Aim: find the biaxial strain in the (100) plane at which TiO2 (rutile) has a band gap of 1.850 eV, within 0.004 eV. Method: PBE, run in the unnamed plane-wave code. Runs are possible only at -1.5, -0.75, 0, +0.75 and +1.5 %.

The first run, at 0 %, gives 1.859 eV. The value is above the target. With only one run the direction is unclear, so −1.5 % is tried next, giving 1.948 eV. The step took the value further off. On the other side, at +1.5 %, the result is 1.836 eV.

With the target between the results at 0 % and +1.5 %, the run at +0.75 % comes next and gives 1.848 eV. That meets the target of 1.850 eV within the tolerance, so no further runs are needed. By interpolation, the setting for exactly 1.850 eV is about +0.614 %.